The task is to find a crystal with an elastic constant C13 of 52 GPa, within 4 GPa, among 11 crystals of space group P4/mmm. Each candidate is calculated separately with SevenNet-0 in SevenNet.

The following table gives the formation energy of the candidates. The values come from earlier calculations.

```
candidate   formation energy (eV/atom)
HfTiPC                         −0.7705
Ca2IrSnO6                      −1.7664
NaAgO                          −0.7624
CaHf2PbO6                      −2.9362
HfNbCr2Mo4                      0.0076
KLaRu2O6                       −1.7235
Mn6GeSnC2                      −0.1210
Ba2InAgO4                      −1.8577
Fe3CoNi2                       −0.0583
CoCuMo2                         0.0847
TiCdSO2                        −1.7171
```

Earlier work on crystals of space group P4/mmm shows a common tendency. Those with the higher formation energy mostly also have the higher elastic constant C13. The next candidate is chosen with this in mind.

The first candidate is Ba2InAgO4. Its elastic constant C13 comes out as 40 GPa. The result falls short of the target. We therefore turn to TiCdSO2, whose formation energy of −1.7171 eV/atom is higher. Its value is 53 GPa. This meets the target of 52 GPa within the tolerance. The crystal sought has been found after two runs.